## Finding the share of Zn replaced by Hg that gives ZnTe (zinc blende) a target Poisson's ratio

For ZnTe (zinc blende), the share of Zn replaced by Hg is varied until the Poisson's ratio reaches 0.292 within 0.005. All runs use PET-OMAD-S in UPET. Runs are available only at the following settings: 0, 25, 50, 75 and 100 %.

The first run, at 25 %, gives 0.318.

The result lies above the target. To find the direction, a second run at 50 % is needed, and it gives 0.335.

The last step increased the distance to the target. Switching sides to 0 % gives 0.294.

This is within the tolerance of the target, and the search ends after three runs.